Search over biaxial strain in the (0001) plane for the target volume per atom of AlIn5As6 (P3m1)

We looked for the biaxial strain in the (0001) plane at which the volume per atom of AlIn5As6 (P3m1) comes to 26.46 Å³, allowing a tolerance of 0.04 Å³. Each run used PET-MAD-S 1.6+D3(BJ) in UPET 0.3.1. Calculations are available only at the following settings: -2.25, -1.5, -0.75 and 0 %.

A first calculation at 0 % yields 27.03 Å³.

The value so far is too high. Since stretching a crystal usually gives it more volume, the next setting to try is -0.75 %, which gives 26.75 Å³.

A straight-line estimate through the last two runs lands at about -1.53 %. Since -1.5 % is the nearest available setting, that was run next, giving 26.47 Å³.

That is close enough to the target of 26.46 Å³, and the search ends.